# Choice of biaxial strain in the (001) plane for a required minimum direct gap in BeGa2O4 (P2_1/m)

Task: find the biaxial strain in the (001) plane at which the minimum direct gap of BeGa2O4 (P2_1/m) reaches 2.54 eV, within 0.02 eV. Calculations use PBE in the unnamed plane-wave code. We can run at 0, +1.2, +2.4 and +3.6 % and at no other setting.

Start at 0 %. Result: 2.80 eV. The first run used a setting at the end of the range. Its result was too high. Only settings on one side remain. The next run uses +1.2 %. It gives 2.70 eV.

By a straight line through the last two results, the target lies at about +3.1 %. Closest setting: +3.6 %. It gives 2.46 eV. A linear estimate puts the target near +2.8 %. The run at +2.4 %, the nearest available, gives 2.58 eV. No available setting hits the target. 2.54 eV lies between the results of the adjacent settings +2.4 % and +3.6 %, and both are outside the tolerance. The nearer one is +2.4 %, at 2.58 eV. A linear estimate places the target at about +2.8 %.